Share of Ga replaced by In needed for a chosen band gap in Ga3AlAs4 (Pm)

At which share of Ga replaced by In does the band gap of Ga3AlAs4 (Pm) reach 0.24 eV, within 0.03 eV? We answer this with PBE calculations in CP2K. Before the calculations, the structures were relaxed with PBEsol. We can only run the calculations at 0, 16.7, 50 and 100 %.

We start at 0 %. The result is 0.72 eV.

After a first run at the end of the range that came out too high, only one direction is left. 16.7 % gives 0.49 eV.

A linear estimate from the last two runs points to about 35 %. We run the nearest setting, 50 %, and get 0.25 eV.

That is close enough to 0.24 eV. The search stops after three runs.